The question for Zn2TeSe (R3m) is at which strain along [0001] under uniaxial stress its minimum direct gap reaches 0.810 eV, within 0.008 eV. We are answering it with RPBE calculations in ABINIT. For the geometry, we relied on structures relaxed earlier with PBEsol. The available settings are -2, -1, 0, +1 and +2 %, and nothing in between can be run.

Starting from 0 %, we get 0.750 eV. Too low so far. To see which way the value moves, we ran a second point at +1 % and got 0.709 eV. The linear estimate from the two most recent runs is about −1.5 %, so we went to the nearest available setting, −1 %. That gives 0.785 eV. A linear estimate from the last two runs points to about −1.7 %. The nearest available setting is −2 %, and it gives 0.813 eV. That is within the tolerance, so the search ends here after four runs.

All runs from this round are collected below, oldest first.

```
strain (%)  minimum direct gap (eV)
0                             0.750
1                             0.709
−1                            0.785
−2                            0.813
```